Our goal is a mean nearest-neighbour distance of 3.055 Å for Bi (R-3m), within 0.001 Å, and the setting we can change is the biaxial strain in the (0001) plane. We find it by running r2SCAN calculations in VASP. It helps to know from the start that runs are possible only at -1.5, -1, -0.5 and 0 % and at no setting in between.

The search starts at -1 %, where the result is 3.060 Å.

At this point the result is too high. Here a basic fact helps us: stretching a crystal usually moves its atoms apart. Following it, we choose -1.5 % for the next run and obtain 3.055 Å.

That result lies within the tolerance, and we can stop here. The search took two runs.